The aim is to find, among 9 crystals of space group P3m1, a crystal whose minimum direct gap is 2.54 eV to within 0.09 eV. Candidates are calculated one after another using G0W0@PBE in ABINIT 10.8.3. Prior to these calculations, all structures were relaxed using PBE. For all candidates, the mean atomic mass is available in advance, as follows.

```
candidate,mean atomic mass (u)
ScAlInN3,38.13
AlGa2As3,65.20
B3SbAsP,43.35
AlGaInP3,50.74
K2Sn2SbP,78.06
Cd3SeS2,80.05
Al2InP3,43.62
LiAlO2,16.48
AlSb2AsP2,67.90
```

For crystals of space group P3m1, previous results indicate that the minimum direct gap is mostly smaller where the mean atomic mass is higher. The choice of candidates is guided accordingly. AlGa2As3 is calculated first. Its minimum direct gap is 0.94 eV. Being too low, the last result points to a lower mean atomic mass. B3SbAsP, with 43.35 u, is calculated next and gives 1.94 eV. Since the value falls short of the target, the next candidate has a lower mean atomic mass. This is ScAlInN3 (38.13 u), which yields 3.16 eV. For the target of 2.54 eV, the mean atomic mass should lie between 38.13 u and 43.35 u, according to the results obtained and the rule applied throughout the search. No untried candidate falls within that window, and the search therefore ends here without a result. The closest value, 1.94 eV, was found for B3SbAsP.